We searched for the pressure that brings the lattice parameter a of W2Mo5 (C2/m) to 9.40 Å within 0.01 Å, calculating each setting with EAM in LAMMPS. Calculations are available only at 0, 2.5, 5 and 7.5 GPa, so the answer is limited to these settings.

We started at 0 GPa, which gives 9.48 Å. Given that pressure usually shortens the lattice parameters, a value that is too high points toward 5 GPa, and the run there gave 9.43 Å. The last two runs, joined by a straight line, suggest roughly 8.0 GPa, and the nearest setting we could use, 7.5 GPa, yields 9.40 Å. The result falls within the tolerance, so no further runs are needed. In total the search took three runs.